The goal is the biaxial strain in the (100) plane at which AlGaInP3 (Cm) has a mean nearest-neighbour distance of 2.4051 Å, to within 0.0010 Å. Runs use GFN1-xTB in tblite. Settings available for runs: -1.6, -0.8, 0, +0.8 and +1.6 %. Intermediate values are not covered.

We start at 0 % and obtain 2.4110 Å. The current result is too high, and stretching a crystal usually moves its atoms apart. The search therefore moves to -1.6 % and obtains 2.3990 Å. The last two runs, joined by a straight line, point to about -0.79 %. The closest setting we can use is -0.8 %, giving 2.4048 Å. This meets the target of 2.4051 Å within tolerance, and the search ends after three runs in total.